Calculations with PBEsol in GPAW 26.7.0 are used to find the biaxial strain in the (0001) plane at which the density of CrTe (NiAs type) equals 7.420 g/cm³ within 0.010 g/cm³. Only the settings -3, -2, -1 and 0 % are available for calculation, and no values in between can be run.

Starting at 0 %, the result is 7.186 g/cm³. It is known that stretching a crystal usually lowers its density. Because the current value is too low, the next run used -1 % and obtained 7.258 g/cm³. By a straight line through the last two runs, the target lies at about -3.2 %. Taking the nearest setting, -3 %, the result is 7.423 g/cm³. That result is within the tolerance, and the search stops after three runs.